### Finding the pressure that brings AlRu (CsCl type) to a chosen density

To find where the density of AlRu (CsCl type) comes to 7.84 g/cm³, within 0.02 g/cm³, we vary the pressure and calculate each setting with PBE in VASP. Each candidate setting must come from this list: 0, 2.5, 5 and 10 GPa.

The search opens at 5 GPa with a result of 8.04 g/cm³. The current value is too high. It is known that pressure raises the density, so the search shifts to 0 GPa and finds 7.85 g/cm³. The value falls inside the tolerance around the target, which ends the search after two runs.